## Biaxial strain in the (010) plane and the mean nearest-neighbour distance of Ni3PtSi3Ge (Pm)

This section asks one question. What biaxial strain in the (010) plane gives Ni3PtSi3Ge (Pm) a mean nearest-neighbour distance of 2.336 Å, within 0.001 Å? Runs with PET-OMat-S in UPET settle it. We can compute results at -1.2, 0, +1.2 and +2.4 %, and at no other setting.

At 0 %, the first run yields 2.341 Å. The value so far is too high. It is known that stretching a crystal usually moves its atoms apart. The next run therefore used -1.2 % and gave 2.336 Å. The value falls within the tolerance. The search took two runs in all.